Search over biaxial strain in the (010) plane for a chosen electronic permittivity of SeS2 (C2)

The question is which biaxial strain in the (010) plane brings the electronic permittivity of SeS2 (C2) to 8.79, within 0.01. Each run uses PBE+D3(BJ) in the unnamed code. Available settings for runs: -2, -1, 0 and +1 %, and none in between.

At -1 %, the result is 8.83.

That is too high, and one run does not show which way to go. A second run at 0 % gives 8.92.

Wrong direction. The next run, at -2 % on the other side, gives 8.79.

This is within tolerance of the target, 8.79, and the search ends after three runs.